The pressure is varied until the elastic constant C11 of VZn3 (Cu3Au type) lies within 2.0 GPa of 242.9 GPa. The elastic constant C11 is obtained with PET-OMAD-S in UPET. Only the settings 0, 2, 4 and 8 GPa are available for calculation.

Run 1 is at 4 GPa and gives 210.8 GPa.

The value is too low. The direction is not yet known, so a further run is made at 2 GPa. It yields 202.7 GPa.

This step went the wrong way. At 8 GPa, on the opposite side, the result is 243.3 GPa.

The deviation from 242.9 GPa is within the tolerance. In total, the search took three runs.

Interpolation between the runs puts exactly 242.9 GPa at about 7.95 GPa.

The following table gives every run described above, in the order of execution.

```
pressure (GPa)	C11 (GPa)
4	210.8
2	202.7
8	243.3
```